For LiVCuO4 (Imma), we seek the biaxial strain in the (010) plane at which the volume per atom equals 9.689 Å³ within 0.030 Å³, using PBEsol calculations in Quantum ESPRESSO. For reference, the available settings are -4.5, -3, -1.5 and 0 %, and no others.

At 0 %, the first calculation yields 10.060 Å³.

So far the result is too high, and stretching a crystal usually gives it more volume. The search therefore continues with -1.5 %, and the value becomes 9.868 Å³.

A linear estimate from the last two runs puts the target near -2.9 %. The closest setting that can be used is -3 %, and it gives 9.681 Å³.

With this, the target of 9.689 Å³ is reached within the tolerance, and no further runs are needed.